The question here is which of 14 crystals that contain barium has an effective electron mass of 0.62 mₑ, within 0.03 mₑ. We calculate the effective electron mass one candidate at a time with PBE in GPAW. These calculations use structures that were relaxed with a different method, PBEsol. We start from what earlier calculations tell us about the band gap of each candidate:

| candidate | structure | band gap (eV) |
|---|---|---|
| BaCaHf2O6 | Amm2 | 3.836 |
| BaSr2Ti3O9 | Cmmm | 1.867 |
| BaSrTi2O6 | P4/mmm | 1.875 |
| BaTiAl2O6 | R32 | 1.586 |
| Ba3CdSn4O12 | Pmm2 | 1.129 |
| BaSrZrTiO6 | Pmmm | 2.363 |
| Ba6SiGeO10 | I-42m | 3.324 |
| Ba2ZrSnO6 | P4/mmm | 2.363 |
| BaAl2B2O7 | R32 | 4.805 |
| BaSrCdO3 | Imm2 | 0.765 |
| Ba3ZrPb2O9 | P-3m1 | 1.097 |
| BaHf2SnO6 | Pmm2 | 3.230 |
| BaSr3Mg2P3Cl3 | Cm | 0.565 |
| BaLi2GeSe4 | I-42m | 1.248 |

Earlier results for crystals that contain barium show that those with a larger band gap mostly have a larger effective electron mass, and we use this to guide the choice.

1. Starting with BaLi2GeSe4, the effective electron mass is 0.37 mₑ.
2. With the value below the target, BaSrZrTiO6 is tried next for its larger band gap of 2.363 eV. The result is 0.60 mₑ.

That matches the target of 0.62 mₑ, and we can stop after two runs.